Calculations with PBEsol in VASP 6.6.1 are used to find which of 9 crystals of four elements has a minimum direct gap of 5.2 eV. Candidates are taken one by one, and a deviation of up to 0.1 eV is accepted.

Known values of the mean nearest-neighbour distance, from earlier calculations, are listed for each candidate below.

| candidate | mean nearest-neighbour distance (Å) |
|---|---|
| LaGa2BiO6 (P-3m1) | 2.012 |
| Y4Ti3SnO14 (R-3m) | 2.024 |
| BaSc2ZrO6 (P4/mmm) | 2.135 |
| ZrPtSn2S8 (C2/m) | 2.457 |
| TiGe2SnO6 (P4mm) | 1.974 |
| Li2HClO (Pnma) | 1.613 |
| Sr2LaNbO6 (Fm-3m) | 2.219 |
| Hf2Sn2SeS7 (Cm) | 2.537 |
| Sr2CdTeO6 (C2/m) | 2.081 |

Previous results for crystals of four elements suggest a link: a larger mean nearest-neighbour distance mostly comes with a smaller minimum direct gap. The choice of candidates follows this.

Hf2Sn2SeS7 is calculated first. The result is 0.2 eV. The result is below the target. A crystal with a smaller mean nearest-neighbour distance is next, TiGe2SnO6 at 1.974 Å, and it gives 2.4 eV. Since the value is too low, Li2HClO is chosen next for its smaller mean nearest-neighbour distance, 1.613 Å. It gives 5.2 eV. This crystal meets the target, which ends the search after three runs.